**Screening crystals of space group Imm2 for a target effective electron mass**

The candidates are 8 crystals of space group Imm2. The goal is an effective electron mass of 0.565 mₑ, within 0.010 mₑ. Each candidate is calculated separately with SCAN in VASP 6.6.1.

Earlier calculations give the minimum direct gap for every candidate. They are listed below.

| candidate | minimum direct gap (eV) |
|---|---|
| Mg2PbTe2Se | 1.871 |
| MgCd2Se3 | 1.634 |
| MgCd2S3 | 2.196 |
| YSc3InN5 | 1.115 |
| YAl3InN5 | 1.976 |
| AlIn4AsP4 | 1.125 |
| MgCd2Te3 | 1.608 |
| AlIn2SbP2 | 0.580 |

Earlier results cover crystals of space group Imm2. They show that a larger minimum direct gap mostly comes with a larger effective electron mass. The workflow uses this to pick candidates.

The first calculation is for YSc3InN5. The effective electron mass is 0.338 mₑ.

The value is too low. Mg2PbTe2Se is calculated next, because its minimum direct gap of 1.871 eV is larger. The result is 0.567 mₑ.

The target of 0.565 mₑ is met by this crystal. The search stops after two runs.